The goal is an elastic constant C12 of 29.4 GPa, within 0.9 GPa, found among 12 crystals of space group P-3m1 that contain sulfur. The elastic constant C12 of each candidate is calculated in turn with LDA in CP2K 2026.2.

From earlier calculations, we already know the formation energy of every candidate. The table lists them.

```json
[
  {"candidate": "SnPb2Te2S", "formation energy (eV/atom)": -0.39},
  {"candidate": "GeSeS", "formation energy (eV/atom)": -0.25},
  {"candidate": "Al2SeS", "formation energy (eV/atom)": -0.84},
  {"candidate": "Ga2SeS", "formation energy (eV/atom)": -0.66},
  {"candidate": "ZnPb2Te2S", "formation energy (eV/atom)": -0.36},
  {"candidate": "SnSeS", "formation energy (eV/atom)": -0.40},
  {"candidate": "In2Se2S", "formation energy (eV/atom)": -0.53},
  {"candidate": "Sn6SeS5", "formation energy (eV/atom)": -0.47},
  {"candidate": "In2SeS", "formation energy (eV/atom)": -0.56},
  {"candidate": "ZrSeS", "formation energy (eV/atom)": -1.58},
  {"candidate": "ZrTiS4", "formation energy (eV/atom)": -1.63},
  {"candidate": "ZrTiSe2S2", "formation energy (eV/atom)": -1.47}
]
```

The choice is guided by earlier results for crystals of space group P-3m1 that contain sulfur. There, crystals with a higher formation energy mostly had a higher elastic constant C12.

First up is SnSeS, with an elastic constant C12 of 35.2 GPa. That is too high, so next is a crystal with a lower formation energy. This is Al2SeS, at −0.84 eV/atom, and it gives 28.1 GPa. Drawing a straight line through the last two results, the target should lie near a formation energy of −0.76 eV/atom. The closest remaining candidate is Ga2SeS (−0.66 eV/atom), which gave 29.7 GPa. Found it after three runs. The search ends.